The band gap of SnS2 (P6_3mc) depends on the biaxial strain in the (0001) plane. The setting at which it reaches 2.12 eV, within 0.01 eV, is located here by calculations with DD-r2SCANH in VASP. The crystal structures had previously been relaxed with r2SCAN+D3(BJ), and these calculations were made on the relaxed structures. The available settings are restricted to -1, 0, +1 and +2 %, and no intermediate values can be computed.

At 0 %, the starting point, the result is 2.36 eV.

As the result is too high and its dependence on the setting is not yet known, a second run is carried out at +2 %. The value obtained is 2.12 eV.

The result is thus close enough to the target, and the search is complete after two runs.